This search looks for the pressure giving SiO2 (I-42d) a band gap of 7.08 eV, with a tolerance of 0.04 eV. Each run is an r2SCAN calculation in VASP. The set-up allows 0, 2, 4 and 8 GPa only, so any answer has to come from one of these.

A first calculation at 0 GPa comes out at 6.53 eV.

Value too low on the first run, at the limit of the range. With only one side left to try, 4 GPa is the obvious next step. It returns 7.09 eV.

That is near enough to 7.08 eV. Search finished after two runs.